The task is to find the strain along [100] under uniaxial stress at which Nb3AlPtMo3 (Pmm2) has a mean nearest-neighbour distance of 2.5725 Å, to within 0.0010 Å. Calculations with PBEsol, performed in Quantum ESPRESSO, provide the answer. Only the settings -3, -2, -1 and 0 % can be used in the calculations.

At 0 %, the calculation yields 2.5776 Å.

Because the current value is too high and stretching a crystal usually moves its atoms apart, the setting is moved accordingly. The run at -2 % gives 2.5632 Å.

A linear estimate from the last two runs places the target near -0.7 %. We therefore run at -1 %, the closest setting available, and obtain 2.5721 Å.

The result falls within the tolerance, and the search stops after three runs.

For reference, the following table summarises every run in the sequence in which it was performed.

```
strain (%)	mean nearest-neighbour distance (Å)
0	2.5776
-2	2.5632
-1	2.5721
```